### The maximum zone-centre phonon frequency without LO shift of crystals of space group R3m and a search for a chosen value

We are looking for a crystal among 9 crystals of space group R3m whose maximum zone-centre phonon frequency without LO shift is 718 cm⁻¹ to within 20 cm⁻¹. The maximum zone-centre phonon frequency without LO shift is calculated for one candidate after another, using PBEsol in the unnamed plane-wave code.

To guide the search, we can use the mean atomic mass of each candidate, which is already known and given in the table.

| candidate | mean atomic mass (u) |
|---|---|
| AlGaIn2As4 | 78 |
| Sr2ClF3 | 45 |
| TaMoC2 | 75 |
| GaAlN2 | 31 |
| VWCO | 66 |
| Zn2TeSe | 84 |
| KNaNb2O6 | 34 |
| InCuO2 | 53 |
| Al3Cu3Ag | 54 |

Earlier results for crystals of space group R3m show that those with a higher mean atomic mass mostly have a lower maximum zone-centre phonon frequency without LO shift. We used this to guide our choice of candidates.

The first candidate is Zn2TeSe, and its maximum zone-centre phonon frequency without LO shift comes out as 212 cm⁻¹. The result is below the target. Following the rule of thumb, we turn to a lower mean atomic mass and try Sr2ClF3 (45 u), which gives 331 cm⁻¹. That lies below the target, so we move to GaAlN2, which has a lower mean atomic mass of 31 u. The calculation gives 705 cm⁻¹. This is the crystal we were looking for, so the search ends here after three runs.